The aim is to find, among 12 crystals that contain silver, one with a density of 12.32 g/cm³, to within 0.40 g/cm³. Candidates are calculated one after another with PBEsol, using VASP 6.6.1.

We already have the mean atomic mass for all candidates, as listed here.

```
candidate           mean atomic mass (u)
SrAg2Si2 (I4/mmm)                     72
AgAsO3 (R3m)                          46
AgAu3Pd2 (C2/m)                      152
BeAg2SiO4 (Pc)                        40
Ag3Ir (Pmm2)                         129
AgC6 (P6/mmm)                         26
KAg (P4/mmm)                          73
CsKAgBiBr6 (F-43m)                    97
LiAg2PS4 (I-42m)                      48
Ag3SbO4 (P-43n)                       64
EuAg3 (Fm-3m)                        119
ErAg4Re (F-43m)                      131
```

For crystals that contain silver, earlier results suggest that mean atomic mass and density rise together: a higher mean atomic mass usually means a higher density. This is how the candidates are chosen.

We start with BeAg2SiO4. Its density comes out as 5.94 g/cm³. That is below the target, so the next candidate has a higher mean atomic mass: CsKAgBiBr6, at 97 u. It gives 4.63 g/cm³. The result for CsKAgBiBr6 moved away from the target, against the rule of thumb. So mean atomic mass alone does not settle it, and the search goes on. Since the value lies below the target, we take AgAu3Pd2, whose mean atomic mass is higher at 152 u. Its result is 15.73 g/cm³. From the last two results, a straight line meets the target at a mean atomic mass of roughly 135 u. Among those left, ErAg4Re is nearest with 131 u, and its result is 12.09 g/cm³. That matches the target 12.32 g/cm³ within the tolerance, and the search ends after four runs.